Searching crystals of space group I-4m2 for a target elastic constant C11

Among 8 crystals of space group I-4m2, we search for one whose elastic constant C11 is 410.30 GPa within 10.00 GPa. The candidates are calculated one by one with PBEsol, using VASP.

For each candidate, the volume per atom from earlier calculations is listed here.

| candidate | volume per atom (Å³) |
|---|---|
| Si3Ge5Sn2 | 23.900 |
| ScNbSiGeO8 | 10.796 |
| In3SbP2 | 28.279 |
| Si4SnC5 | 11.366 |
| Mg2HgTe2Se | 31.173 |
| Al5Sb2P3 | 23.682 |
| NbAl2Ru | 14.952 |
| AlB2PN2 | 9.301 |

In crystals of space group I-4m2, as earlier results show, the elastic constant C11 mostly decreases as the volume per atom becomes larger. This served as our guide in the search.

The search begins with Al5Sb2P3. Its elastic constant C11 is 129.55 GPa. To bring the value up, we take AlB2PN2, which has a smaller volume per atom (9.301 Å³). This gives 472.32 GPa. The next candidate is chosen with a straight line through the last two results, which meets the target at a volume per atom of about 11.903 Å³. This is closest to Si4SnC5 (11.366 Å³), which gives 447.03 GPa. A straight-line estimate through the latest two results gives a volume per atom of about 14.365 Å³. Of the candidates not yet calculated, NbAl2Ru lies nearest, at 14.952 Å³, and yields 235.09 GPa. It is worth recording how this search ended. The runs completed so far, read alongside the search rule, indicate that the crystal we are looking for should have a volume per atom between 11.366 Å³ and 14.952 Å³. None of the remaining candidates lies in that window, so the search closes without a result. Of the crystals computed, Si4SnC5 came closest, with 447.03 GPa.